## Tuning the band gap of ZnPbNCl (P3m1) by biaxial strain in the (0001) plane

Target: a band gap of 1.31 eV ± 0.01 eV for ZnPbNCl (P3m1). Parameter varied: biaxial strain in the (0001) plane. Method: rev-vdW-DF2, Quantum ESPRESSO. No setting other than -3, -1.5, 0, +1.5 and +3 % can be used in the runs.

First setting: +3 %. Result: 1.27 eV.

Since the result at the extreme setting was already too low, the search continues on the one remaining side with 0 %, which gives 1.36 eV.

On a linear estimate the target lies at about +1.7 %. Of the settings available, +1.5 % is nearest. It gives 1.31 eV.

The value is within the tolerance, which ends the search after three runs.